**Screening crystals that contain arsenic for a target volume per atom**

Among 10 crystals that contain arsenic, a crystal with a volume per atom of 22.885 Å³, within 0.300 Å³, is sought. Each candidate is calculated in turn with MACE-MPA-0+D3(BJ) using MACE.

The candidates and their known mean atomic mass are as follows.

| candidate | mean atomic mass (u) |
|---|---|
| Al6Sb2As3P (Pmm2) | 55 |
| As2S3 (C2/m) | 49 |
| B2SbAs (R3m) | 55 |
| AlGa5As6 (C222) | 69 |
| Al3Ga2InAs2P4 (P1) | 51 |
| Ba6Na2BiAsO12 (R-3) | 61 |
| Zr4As4C (I4/mmm) | 75 |
| Al6GaAs7 (R3m) | 54 |
| Al3GaSbAs3 (R3m) | 62 |
| Al3AsP2 (P3m1) | 36 |

Among crystals that contain arsenic, those with a higher mean atomic mass have mostly had a larger volume per atom in earlier results, and the search uses this as a guide. The search starts with Al6Sb2As3P, which gives 24.060 Å³. This is above the target, so the next candidate has a lower mean atomic mass: As2S3, with a mean atomic mass of 49 u. It gives 21.785 Å³. A straight line through the last two results puts the target at a mean atomic mass of about 52 u. Of the remaining candidates, Al3Ga2InAs2P4 comes nearest (51 u) and gives 21.871 Å³. Since the value falls short of the target, a crystal with a higher mean atomic mass is chosen next. This is Al6GaAs7, at 54 u, which gives 22.781 Å³. This crystal therefore meets the criterion, and the search stops after four runs.